## A search over thickness of a film with (001) faces for the wanted density of states near the Fermi level of NiS (rock salt)

Here is the question. At which thickness of a film with (001) faces does the density of states near the Fermi level of NiS (rock salt) reach 0.77 states/eV per atom, within 0.01 states/eV per atom? We answer it with PBEsol calculations in Quantum ESPRESSO 7.5. There are runs at 4.7, 9.3, 14 and 18.6 Å. Those are the only settings we can use.

We start at 4.7 Å. The result is 0.97 states/eV per atom. With the extreme setting yielding an excessive value in the first run, the remaining candidates all lie on a single side. The subsequent calculation at 14 Å returns 0.79 states/eV per atom. We moved toward the target but stopped short. The next run is at 18.6 Å, further on. That gives 0.77 states/eV per atom. That result falls inside the tolerance. The search ends here, with three runs in total.